The candidates are 12 crystals of three elements. The goal is a volume per atom of 12.28 Å³, within 0.90 Å³. We calculate the volume per atom of one candidate after another, with MACE-MPA-0+D3(BJ) in MACE. Known values of the mean atomic mass for all candidates:

```
candidate,structure,mean atomic mass (u)
CuSbI4,P2/m,115
In5Sb2As3,I-4m2,104
TaSbO5,I4mm,55
NaNbS3,R3c,42
Mo2TeS3,P-6m2,69
LiNO2,Imm2,13
MgZrO3,P4mm,33
MnReS4,P-1,62
Al3InAs4,Cc,62
Hf2SeS3,Cm,89
SiPbI6,C2,125
Bi3SbTe6,R3m,151
```

Earlier results for crystals of three elements help here. In these, the volume per atom is mostly larger when the mean atomic mass is higher.

The calculation for NaNbS3 comes first. It gives a volume per atom of 21.31 Å³. Too high. Next is LiNO2, whose mean atomic mass is lower (13 u). The result is 10.28 Å³. Linear estimate for the mean atomic mass: about 18 u. Nearest remaining candidate: MgZrO3, with 33 u. Result: 14.62 Å³. Result: no crystal found. The runs so far and the search rule place the mean atomic mass between 13 u and 33 u. No untried candidate lies in that range. The closest value came from LiNO2, with 10.28 Å³.